This workflow searches 10 crystals that contain aluminium for a band gap of 1.65 eV, accepting results within 0.07 eV. Each candidate is calculated in turn with TPSS in VASP 6.6.1. Structural relaxation was carried out separately, using HSE06, before the properties were calculated.

For all candidates, the mean atomic mass is available in advance:

```
candidate     structure  mean atomic mass (u)
AlCuO2             R-3m                    31
Mg2AlAgS4          Ama2                    39
Mg2AlAgS4           I-4                    39
Al3AgAsPTe2  I2_12_12_1                    69
Mg2AlAgS4         I-42m                    39
InAlN2           Pna2_1                    42
Al3AgP2Te2        P-4m2                    63
Al3AgAs2Te2       P-4m2                    74
AlGaCu2O4          P2/m                    36
AlAuS2             P3m1                    72
```

Earlier results for crystals that contain aluminium show that those with a higher mean atomic mass mostly have a smaller band gap, and this guides the choice of the next candidate.

The calculation for AlCuO2, the first candidate, yields a band gap of 1.97 eV.

As the value exceeds the target, a crystal with a higher mean atomic mass is chosen next. This is Mg2AlAgS4 (Ama2), at 39 u, and the result is 1.62 eV.

The result for Mg2AlAgS4 (Ama2), 1.62 eV, lies close enough to 1.65 eV, and the search ends after two runs.